Here is how I looked for the pressure that brings the density of La3YAl4O12 (Im-3m) to 6.68 g/cm³, within 0.02 g/cm³. All runs used PBEsol in VASP. Runs are possible at 0, 3, 6 and 12 GPa and at no setting in between.

The run at 0 GPa came first, with 6.35 g/cm³.

With the current value too low, and given that pressure raises the density, the sensible next step was 3 GPa. It produced 6.44 g/cm³.

The last two runs, joined by a straight line, point to roughly 11.0 GPa. I used 12 GPa, the closest available, and it gave 6.69 g/cm³.

That was close enough, so the search ended after three runs.